A crystal with a formation energy of -0.4800 eV/atom (tolerance 0.1000 eV/atom) is sought among 13 crystals that contain calcium. Each candidate is calculated in turn, using PBEsol in VASP 6.6.1. The table below lists the volume per atom for each candidate, as obtained in earlier calculations.

```
candidate	volume per atom (Å³)
CaRu2PbO6 (I-42m)	11.66
Ca4AsPO (P4/mmm)	21.68
CaCoNiBi2 (I-4m2)	21.87
CaGa2 (cubic Laves)	19.96
Ca2HfPtO6 (C2/m)	11.79
Rb2Ca2BrCl5 (Cmmm)	31.11
SrCaHf2O6 (Fm-3m)	13.58
CaH2CS3Cl (C2/m)	18.85
Ca2TiBiO6 (Fm-3m)	13.47
CaZnSbF (P4/nmm)	19.47
CaSe3C (R-3c)	25.74
CaTl2Sn (P4/mmm)	26.64
Ca2ScAsO6 (I4/m)	11.23
```

Previous results show that, for crystals that contain calcium, the volumes per atom and formation energies mostly rise together: a larger volume per atom goes with a higher formation energy. The choice was made accordingly. The search begins with CaRu2PbO6, which gives -1.4659 eV/atom. Too low. Next is CaH2CS3Cl, whose volume per atom is larger (18.85 Å³). Result: -0.6651 eV/atom. A straight line through the last two results puts the target at a volume per atom of about 20.51 Å³. Of those left, CaGa2 comes nearest (19.96 Å³) and gives -0.4848 eV/atom. This result meets the target of -0.4800 eV/atom, so the crystal sought has been found, after three runs.